The search concerns Ca2SiO4 (I4/mmm) and asks which biaxial strain in the (100) plane brings its minimum optical phonon frequency to 199.04 cm⁻¹, within 0.80 cm⁻¹. The answer is obtained from PBE0 calculations in the unnamed plane-wave code. Calculations are available only at -1, 0, +1 and +2 %.

Starting at +1 %, the calculation gives 192.91 cm⁻¹. The value is lower than the target. To establish which way to proceed, a second calculation is performed at 0 %, which yields 198.52 cm⁻¹. This lies within the tolerance, and no further runs are required.